Search for a target effective electron mass in a set of crystals of three elements

Which of 17 crystals of three elements has an effective electron mass of 0.72 mₑ, within 0.07 mₑ? The effective electron mass is calculated for one candidate at a time with mBEEF in VASP. The band gap of each candidate is known from earlier calculations and is listed below.

| candidate | band gap (eV) |
|---|---|
| Al2CO (P-4m2) | 1.59 |
| TiSiO4 (F-43m) | 4.64 |
| AlAuS2 (P6_3/mmc) | 2.18 |
| InAsF6 (R-3) | 4.03 |
| Ga2GeSe (I-42d) | 0.69 |
| LaYSe3 (Pnma) | 2.35 |
| Ba2MgS3 (P-3m1) | 2.79 |
| BaSr2O3 (Cmcm) | 3.41 |
| CdSiSb2 (I-42d) | 0.55 |
| NaLi2As (Heusler) | 1.79 |
| CaAl2Te4 (P-42m) | 1.76 |
| BaSr5O6 (P-62m) | 3.57 |
| ZnBeS2 (I-42d) | 3.95 |
| LaScSe3 (Pnma) | 1.82 |
| Sn4Se5S3 (Cm) | 0.99 |
| Al2CS (P-4m2) | 0.90 |
| LaInSe3 (Pnma) | 1.32 |

Previous calculations on crystals of three elements show that a larger effective electron mass is mostly found together with a larger band gap. The next candidate is chosen with this in mind.

The search starts with Ba2MgS3, and the result is 0.50 mₑ.

The result is too low, so a crystal with a larger band gap is taken next: BaSr2O3, with a band gap of 3.41 eV. It gives 0.76 mₑ.

This is the crystal that was sought, and the search ends here.